The question addressed here is which of 12 crystals of space group Immm reaches a density of 8.51 g/cm³, allowing a deviation of 0.30 g/cm³. Candidates were calculated singly with PBEsol in VASP 6.6.1.

The table below lists the mean atomic mass of each candidate, which is already known.

| candidate | mean atomic mass (u) |
|---|---|
| YScB4 | 29.52 |
| SnPbBr2O | 100.34 |
| Y2TaNbO8 | 48.30 |
| Ta3W2C5 | 97.06 |
| TaMo3 | 117.20 |
| ZrTa2C3 | 81.53 |
| Zr3Hf2C2N3 | 69.67 |
| Hf3PbO8 | 72.56 |
| Ti2WN3 | 53.60 |
| HfTiGe2O8 | 41.63 |
| WSi3O8 | 33.01 |
| Ge5Se4S | 71.11 |

Among crystals of space group Immm, a higher mean atomic mass has in earlier results mostly gone together with a higher density, and the search makes use of this. A first calculation on Ge5Se4S yields 5.62 g/cm³. As the result falls short of the target, the search moves to a higher mean atomic mass. The next candidate, Ta3W2C5 (97.06 u), yields 15.10 g/cm³. Linear estimate from the last two results: a mean atomic mass of about 79.02 u. The closest remaining candidate is ZrTa2C3, at 81.53 u. It gives 11.80 g/cm³. As the result exceeds the target, the search moves to a lower mean atomic mass. The next candidate, Hf3PbO8 (72.56 u), yields 9.43 g/cm³. With four runs completed, the search is closed without a result. The wanted crystal is expected to have a mean atomic mass somewhere between 71.11 u and 72.56 u, according to the results and the rule followed throughout, and no untried candidate meets this condition. The closest value was 9.43 g/cm³, found for Hf3PbO8.